The aim is a transverse speed of sound of 1.459 km/s for CdTe (zinc blende), within 0.010 km/s, and the setting to vary is the pressure. Each run is a PBEsol calculation in VASP. Keep in mind that the only settings I am able to compute are 0, 1.5, 3 and 4.5 GPa.

To start, I take 0 GPa and get 1.552 km/s. My first run used a setting at one end of the range, and the value came out too high. That leaves settings on one side only, so I try 1.5 GPa next, which gives 1.485 km/s. That moved in the right direction, though not far enough. The next run is at 4.5 GPa, further on, and gives 1.368 km/s. Since the results at 1.5 GPa and 4.5 GPa bracket the target, the next run is at 3 GPa, between them. This gives 1.428 km/s. The search stops here without success. The results for 1.5 GPa and 3 GPa enclose 1.459 km/s, but both fall outside the tolerance. Of the two, 1.5 GPa comes closest with 1.485 km/s. A linear estimate between them gives about 2.2 GPa.